Here is a search problem. For CuRh2Se4 (spinel), at which biaxial strain in the (100) plane does the mean nearest-neighbour distance come to 2.4303 Å within 0.0010 Å? The runs use MACE-MPA-0 in MACE 0.3.16. Keep in mind that results can be obtained for -2.25, -1.5, -0.75 and 0 % only, so those are the settings we can check.

The first run, at 0 %, gives 2.4557 Å. With the result too high, we use a piece of physics: stretching a crystal usually moves its atoms apart. That puts the next setting at -0.75 %, and the calculation gives 2.4467 Å. From the last two results, a straight line suggests about -2.12 %. So we try -2.25 %, the nearest available setting. The result is 2.4302 Å. That is within the tolerance of the target, so no further runs are needed.